# NiSi2 (fluorite): setting the volume per atom through the choice of strain along [001] under uniaxial stress

I searched for the strain along [001] under uniaxial stress that gives NiSi2 (fluorite) a volume per atom of 13.551 Å³, accepting a deviation of 0.005 Å³. All runs used RPBE with Quantum ESPRESSO. Calculations can only be run at the following settings: -4.5, -3, -1.5 and 0 %.

At 0 %, the calculation gives 13.657 Å³. At this point the result is too high. It is known that stretching a crystal usually gives it more volume, so the search moves to -3 %. This gives 13.595 Å³. Drawing a straight line through the two most recent points puts the target near -5.1 %, so the next run is at -4.5 %, the closest setting available, and it yields 13.551 Å³. This agrees with 13.551 Å³ within the tolerance, so no further runs are needed.

All of the runs discussed so far are collected in the following table, in the sequence in which they were performed.

| strain (%) | volume per atom (Å³) |
|---|---|
| 0 | 13.657 |
| -3 | 13.595 |
| -4.5 | 13.551 |